Task: among 11 crystals that contain iridium, find one with a mean nearest-neighbour distance of 2.5832 Å (tolerance 0.0100 Å). Method: PBEsol, in GPAW 26.7.0, one candidate per run. Already available for all candidates is the mean atomic mass:

```
candidate    structure  mean atomic mass (u)
Rh3Ir       Cu3Au type                 125.2
CeIr3             R-3m                 179.2
Ti2Co5Ir          Amm2                  72.8
Co2PtIrSi4          Pm                  77.2
IrSi              Pnma                 110.2
Co7Ir             Fmmm                  75.6
AgIrWMo           Pmm2                 145.0
NaIrS2           P-3m1                  69.8
Al4CuIr         P4/mmm                  60.6
IrMo2         fluorite                 128.0
Ti3IrSi4            Pm                  56.0
```

Trend for crystals that contain iridium from earlier results: higher mean atomic mass, mostly larger mean nearest-neighbour distance. The candidates are chosen accordingly.

Run 1, AgIrWMo: 2.7472 Å.

The result exceeds the target. Next: IrSi, whose mean atomic mass is lower (110.2 u). Result: 2.4129 Å.

The last two results, joined by a straight line, place the target near a mean atomic mass of 127.9 u. IrMo2, with 128.0 u, comes nearest and gives 2.5806 Å.

This meets the target of 2.5832 Å, so the search ends with this crystal.